The task is to find, among 10 films with (11-20) faces, a crystal whose electron affinity is 3.201 eV within 0.060 eV. We use PBEsol in GPAW 26.7.0 and calculate one candidate after the other. Earlier calculations give the band gap of each candidate, listed in the table below.

```
candidate,crystal structure,film,band gap (eV)
Zn2TeSe(11-20),R3m,4.1 Å,2.4
ScTlSe2(11-20),R-3m,5.9 Å,0.5
LiAgCl2(11-20),R-3m,3.7 Å,4.0
MgSiN2(11-20),P3m1,6.2 Å,1.9
LuZnCuAs2(11-20),P3m1,8.1 Å,0.5
HgSe(11-20),wurtzite,6.5 Å,1.1
Si2GeC(11-20),P3m1,8.5 Å,0.0
Ca2SbCl(11-20),P3m1,6.9 Å,1.0
CaCdF4(11-20),R-3m,5.7 Å,3.8
GaAlN2(11-20),P3m1,7.9 Å,2.2
```

Earlier results tell us something useful here: among films with (11-20) faces, the electron affinity is mostly smaller when the band gap is larger. The choice of candidates follows this trend.

For Si2GeC(11-20), our first candidate, the calculation gives 4.483 eV. That is too high, so the next candidate should have a larger band gap: Zn2TeSe(11-20), with 2.4 eV. It gives 3.163 eV. The result is within the tolerance, and this crystal is the one the search was after.